Find, among 10 crystals that contain lanthanum, one with a formation energy of -3.2113 eV/atom within 0.1000 eV/atom. Each candidate is calculated in turn with PBE in VASP. Start from volume per atom, known for each candidate from earlier calculations.

```
candidate          structure  volume per atom (Å³)
LaCrO3      cubic perovskite                11.845
La2TiVO6              P4/mmm                12.175
KLaPt2Sb2               Pmm2                27.087
La3PrCl4O4              I4mm                19.636
LaSc3                  Fm-3m                27.577
LaSc2BiO6             P4/mmm                13.553
La2TaAlO7               Cmmm                14.660
LaAlO3      cubic perovskite                11.067
KLaAl8                  C2/m                22.177
La2ScFeO6                R-3                12.555
```

Earlier results for crystals that contain lanthanum show that a larger volume per atom mostly goes with a higher formation energy. This guides the choice. We start with KLaPt2Sb2: -0.7448 eV/atom. To bring the value down, we choose a smaller volume per atom. LaSc2BiO6 has 13.553 Å³ and gives -2.6979 eV/atom. The result is above the target, so we move to a smaller volume per atom and take LaAlO3, at 11.067 Å³. Result: -3.3111 eV/atom. Its value matches -3.2113 eV/atom within the tolerance, so this is the crystal looked for.